Finding a crystal with a set density of states near the Fermi level among films with (100) faces

The task is to find which of 17 films with (100) faces has a density of states near the Fermi level of 0.23 states/eV per atom, within 0.04 states/eV per atom. The density of states near the Fermi level is calculated for one candidate at a time, with PBE in GPAW.

Previous calculations provide the mean nearest-neighbour distance of all candidates. The table below lists them.

| candidate | crystal structure | film | mean nearest-neighbour distance (Å) |
|---|---|---|---|
| TiMoSi2Ge2(100) | C2 | 6.3 Å | 2.56 |
| Nb2W5Mo3(100) | – | 8 Å, Nb at the surface | 2.68 |
| Co2SiGe(100) | C2/m | 11.6 Å | 2.32 |
| Nb2GeSe(100) | Imm2 | 3.4 Å | 2.58 |
| LaMnFeGe2(100) | I-4m2 | 6.2 Å | 2.52 |
| Ge5C(100) | Imm2 | 5.7 Å | 2.16 |
| Y3Ag2(100) | P4/mbm | 12.5 Å | 2.99 |
| FeCo(100) | C2/m | 16.9 Å | 2.42 |
| TiSi2(100) | Cmcm | 5.3 Å | 2.50 |
| MnCrB8(100) | C2/m | 10.8 Å | 1.78 |
| PdIrGe(100) | P4/nmm | 7.8 Å | 2.48 |
| CoPtGe2(100) | Pmn2_1 | 3.6 Å | 2.43 |
| TiW(100) | P2_1/m | 8.2 Å | 2.64 |
| WMo(100) | Cmmm | 11.1 Å | 2.68 |
| HfAl3(100) | I4/mmm | 4.0 Å | 2.71 |
| YB4(100) | P4/mbm | 14.2 Å | 1.88 |
| HfTiMo2Si4(100) | – | 8 Å, Hf at the surface | 2.47 |

Among films with (100) faces, a larger mean nearest-neighbour distance mostly goes with a higher density of states near the Fermi level. The search uses this to pick candidates. The first candidate is Nb2GeSe(100). Its density of states near the Fermi level comes out as 1.02 states/eV per atom. The value is above the target. The next candidate should have a smaller mean nearest-neighbour distance. MnCrB8(100) has 1.78 Å, and it gives 0.20 states/eV per atom. The tolerance is met. The search ends after two runs.